We search 15 crystals that contain tellurium for a band gap of 0.88 eV, within 0.05 eV, using HSE06@PBE calculations in GPAW, one candidate after another. Before these calculations, the structures had been relaxed with another method, r2SCAN+D3(BJ).

Each candidate's mean atomic mass is given below. It does not need to be calculated:

```
candidate           mean atomic mass (u)
Ga6Te4SeS (Cm)                     86.65
Al7GaTe3Se3S2 (Pm)                 58.90
WTeSe (Pm)                        130.14
WMoTe2Se2 (P-6m2)                 115.49
MoTeS (R3m)                        85.20
AlTe (C2/m)                        77.29
Bi2Te2O (P4/nmm)                  137.83
InTe (C2/m)                       121.21
CdMoTeO6 (P-42_1m)                 47.99
Ga3InTe2SeS (Cm)                   86.28
W3MoTe2Se6 (Pm)                   114.71
W3MoTe2SeS5 (Pm)                   95.16
W2TeSe3 (C2/m)                    122.03
In8Te3Se3S2 (Pm)                  100.15
GeSnBi4Te8 (Cm)                   146.29
```

The choice is guided by earlier results for crystals that contain tellurium, where a smaller band gap is mostly found together with a higher mean atomic mass. First, Ga3InTe2SeS is calculated, giving 0.78 eV. Too low. A lower mean atomic mass is needed, so MoTeS (85.20 u) is next, giving 0.88 eV. Here the search ends, since this is the crystal we wanted.